Target for this series: an in-plane stress of 4.34 GPa for GaBP2 (P3m1), within 0.50 GPa, by adjusting the biaxial strain in the (11-20) plane. Calculations are done with r2SCAN in VASP. It should be recorded that runs were possible at -1.6, -0.8, +0.8 and +1.6 % and at no other settings.

A first calculation was made at +0.8 %. It gave 2.34 GPa. It is known that more stretching needs more tensile stress. As the present value is too low, the search moved to +1.6 %, which gave 4.48 GPa. This result falls within the accepted tolerance around the target of 4.34 GPa. No further setting was tested.